The aim is to find which of 12 films with (11-20) faces has an ionisation energy of 7.3 eV to within 0.1 eV. Candidates are taken one at a time and calculated with r2SCAN+D3(BJ) in the unnamed code. The table below gives the band gap for each candidate, taken from earlier calculations.

```
candidate,crystal structure,film,band gap (eV)
Al2SbP(11-20),R3m,10.3 Å,0.7
ScInCu2O4(11-20),P-3m1,6.5 Å,0.8
Li5NCl2(11-20),R-3m,7.2 Å,2.0
ZnAlInO4(11-20),R3m,4.9 Å,1.8
MgMoN2(11-20),P6_3/mmc,7.2 Å,0.2
Al2InAsN2(11-20),P3m1,7.0 Å,0.4
Mg3N2(11-20),R-3c,8.1 Å,0.8
InBiO3(11-20),R3c,11.7 Å,2.7
Zn2BeTeSe2(11-20),P3m1,9.9 Å,2.5
NaAuSe(11-20),P6_3/mmc,8.8 Å,2.3
CdCN2(11-20),R-3m,15.9 Å,2.5
MgTiO3(11-20),R3c,10.1 Å,3.3
```

For films with (11-20) faces, earlier calculations show that the ionisation energy is mostly higher where the band gap is larger. We made use of this trend when choosing candidates.

We start with MgMoN2(11-20), which gives 3.7 eV.

To bring the value up, we take MgTiO3(11-20), which has a larger band gap (3.3 eV). This gives 7.3 eV.

This crystal therefore meets the requirement, which completes the search after two runs.